**Tuning the density of TaP (I4_1md) by varying the strain along [110] under uniaxial stress**

I wanted to know at which strain along [110] under uniaxial stress the density of TaP (I4_1md) would come to 11.194 g/cm³, within 0.009 g/cm³. This was worked out with r2SCAN calculations in VASP. Runs were possible only at the settings -0.8, 0, +0.8 and +1.6 %, so the calculations were limited to these values.

At +1.6 %, the first calculation gave 11.070 g/cm³. At this point the value was too low. From physics, stretching a crystal usually lowers its density. Following this, 0 % was run next and gave 11.165 g/cm³. A linear estimate from the last two runs put the target at about -0.49 %. The closest setting available was -0.8 %, and the run there gave 11.210 g/cm³. In the end no available setting worked. The target, 11.194 g/cm³, was between the values from -0.8 % and 0 %, and both missed the tolerance. The best of these was -0.8 % at 11.210 g/cm³. A linear fit between the two results suggested about -0.52 %.